To locate the biaxial strain in the (001) plane that brings the mean nearest-neighbour distance of TiWO4 (I-4m2) to 1.9810 Å (tolerance 0.0060 Å), we carried out a series of LDA calculations with GPAW. Calculations are available only at the following settings: -1.5, 0, +1.5 and +3 %.

The first run, at 0 %, gives 1.9333 Å. Because stretching a crystal usually moves its atoms apart, a value that is too low indicates on which side the target lies. The next run was therefore made at +1.5 % and yielded 1.9623 Å. A straight line through the last two runs reaches the target at about +2.5 %. The nearest available setting, +3 %, gives 1.9914 Å. Although the target of 1.9810 Å is bracketed by the results at the adjacent settings +1.5 % and +3 %, neither result lies within the tolerance. Of the two, +3 % comes closest, giving 1.9914 Å. Interpolating linearly between them places the target near +2.5 %.